The band gap of crystals that contain oxygen and the search for a prescribed value

A band gap of 6.672 eV, within 0.200 eV, is to be found among 11 crystals that contain oxygen. Calculations with GLLB-SC in GPAW 26.7.0 are carried out for one candidate at a time. The crystal structures had been relaxed beforehand with r2SCAN+D3(BJ). For all candidates the mean atomic mass is known in advance. The values are given in the following table.

| candidate | mean atomic mass (u) |
|---|---|
| ScHO2 (Cmc2_1) | 19.5 |
| TeH2O3 (P1) | 29.6 |
| CdMoTeO6 (P-42_1m) | 48.0 |
| AgCNO (P2_1/m) | 37.5 |
| CdSnO2 (P4mm) | 65.8 |
| NbCl3O (P-42_1m) | 43.1 |
| AgNO2 (Imm2) | 38.5 |
| ZnH2O2 (P-3m1) | 19.9 |
| AsPO4 (Pnma) | 28.3 |
| MgH2O2 (P-3m1) | 11.7 |
| SnO2 (P6_3mc) | 50.2 |

For crystals that contain oxygen, a higher mean atomic mass has mostly been found to go with a smaller band gap in earlier results, and the choice of the next candidate is guided accordingly. The calculation is first performed for AgNO2, yielding a band gap of 2.553 eV. The value is too low. The next candidate is therefore MgH2O2, whose mean atomic mass is lower, at 11.7 u, and for which 8.366 eV is obtained. If the last two results are joined by a straight line, the target corresponds to a mean atomic mass of about 19.5 u. Among the remaining crystals, ScHO2, at 19.5 u, lies nearest. It yields 7.733 eV. A straight line through the last two results places the target at a mean atomic mass of about 32.6 u. Of the candidates left, TeH2O3 comes nearest, with 29.6 u, and it gives 5.711 eV. A linear estimate from the last two results puts the target at a mean atomic mass of about 24.8 u. The closest remaining candidate is AsPO4 (28.3 u), for which 7.710 eV is obtained. It is expected, on the evidence of the completed runs and of the search rule, that the wanted crystal has a mean atomic mass between 28.3 u and 29.6 u. No untried candidate is found in this interval, so the search ends here. Of the crystals computed, TeH2O3 came closest, with 5.711 eV.